The question addressed here is which of 8 crystals that contain silicon has a density of 4.3 g/cm³, within 0.1 g/cm³. The density is calculated for one candidate at a time with AM05 in VASP 6.6.1. The table below gives the mean atomic mass, known in advance, for every candidate.

```json
[
  {"candidate": "SiC", "structure": "rock salt", "mean atomic mass (u)": 20.0},
  {"candidate": "SrAlSi", "structure": "P-6m2", "mean atomic mass (u)": 47.6},
  {"candidate": "FeSi2", "structure": "P4/mmm", "mean atomic mass (u)": 37.3},
  {"candidate": "LaRuSi3", "structure": "I4mm", "mean atomic mass (u)": 64.8},
  {"candidate": "BaSi", "structure": "Cmcm", "mean atomic mass (u)": 82.7},
  {"candidate": "SrAuSi3", "structure": "I4mm", "mean atomic mass (u)": 73.8},
  {"candidate": "SiO2", "structure": "P6_422", "mean atomic mass (u)": 20.0},
  {"candidate": "TiSi2", "structure": "Fddd", "mean atomic mass (u)": 34.7}
]
```

Among crystals that contain silicon, previous calculations indicate that a higher mean atomic mass generally accompanies a higher density. The search is directed accordingly.

The first candidate is BaSi, and its density comes out at 4.5 g/cm³. As the result is too high, SrAuSi3 is chosen next, its mean atomic mass of 73.8 u being lower. It produces 6.5 g/cm³. Against the expectation from the rule of thumb, SrAuSi3 gives a value further from the target. The mean atomic mass is therefore not the sole factor, and the search proceeds. Since the value exceeds the target, the search turns to a crystal with a lower mean atomic mass, namely TiSi2 (34.7 u). The result is 4.2 g/cm³. With this value the search is complete, as this crystal meets the requirement.